## Setting the pressure to obtain a target density for NbAl3 (I4/mmm)

The task is to find the pressure at which NbAl3 (I4/mmm) has a density of 4.722 g/cm³, to within 0.010 g/cm³, using calculations with PET-OMAD-S in UPET. Keep in mind that runs are available only at 0, 1.5, 3 and 6 GPa, so the answer has to be one of these values.

As a starting point we take 0 GPa, and the result is 4.610 g/cm³. Our current result is too low, and we know that pressure raises the density. This tells us which side of the range to search, and the next run, with 3 GPa, gives 4.724 g/cm³. That is close enough to the target of 4.722 g/cm³, and the search stops after two runs. An interpolation between the runs places the exact value of 4.722 g/cm³ at about 2.95 GPa.